For MgS (wurtzite), we vary the thickness of a film with (11-20) faces and calculate the mean nearest-neighbour distance with r2SCAN in VASP 6.6.1 until it meets 2.3978 Å, within 0.0020 Å. We can run calculations only at 6, 10.1, 14.1 and 18.1 Å.

A first run at 18.1 Å returns 2.4167 Å. The first run uses a setting at the end of the available range and gives a value that is too high. Only settings on one side remain, so the next run uses 14.1 Å, which gives 2.4091 Å. The direction is right, the step too small. A run further on, at 10.1 Å, yields 2.3966 Å. This lies within the tolerance of the target, so the search ends here.